# Target maximum zone-centre phonon frequency without LO shift: a search among crystals that contain selenium

Among 13 crystals that contain selenium, we look for one whose maximum zone-centre phonon frequency without LO shift lies within 10.00 cm⁻¹ of 280.77 cm⁻¹. The calculations use VASP at the r2SCAN+rVV10 level, one candidate at a time.

Earlier calculations give the following values of mean nearest-neighbour distance for the candidates.

```
candidate   structure  mean nearest-neighbour distance (Å)
MoSe2             R3m                                2.531
MoSeS           P-6m2                                2.468
Al4Se3S          P3m1                                2.412
TiSnSe4          P3m1                                2.635
HfSe2       CdI2 type                                2.666
P2Se3            R-3m                                2.554
VSe2         P6_3/mmc                                2.494
Bi2Se3           R-3m                                2.900
SnSeS            P3m1                                2.628
GaIn3Se2S2       P3m1                                2.540
GeSe              R3m                                2.637
Sn3TeSe5           R3                                2.736
In2SeS          P-6m2                                2.585
```

Among crystals that contain selenium, a larger mean nearest-neighbour distance has mostly gone with a lower maximum zone-centre phonon frequency without LO shift in earlier results. The search uses this to decide which candidate to try. The calculation for Sn3TeSe5, the first candidate, yields a maximum zone-centre phonon frequency without LO shift of 240.47 cm⁻¹. Since the value is too low, HfSe2 is tried next because of its smaller mean nearest-neighbour distance of 2.666 Å. Its result is 221.66 cm⁻¹. Unexpectedly, HfSe2 moves the result away from the target, indicating that more than the mean nearest-neighbour distance is at work. Further candidates are therefore calculated. As the value falls short of the target, a crystal with a smaller mean nearest-neighbour distance is chosen next. This is P2Se3, at 2.554 Å, and the result is 366.73 cm⁻¹. The last two results, joined by a straight line, indicate a mean nearest-neighbour distance of around 2.620 Å. The closest candidate still available is SnSeS (2.628 Å). Its result is 318.09 cm⁻¹. Linear estimate for the mean nearest-neighbour distance at the target: about 2.685 Å. Nearest remaining candidate: GeSe, at 2.637 Å, giving 171.35 cm⁻¹. Too low. The next choice is TiSnSe4, whose mean nearest-neighbour distance of 2.635 Å is smaller, and it yields 279.63 cm⁻¹. The value is close enough to 280.77 cm⁻¹, so this is the crystal required.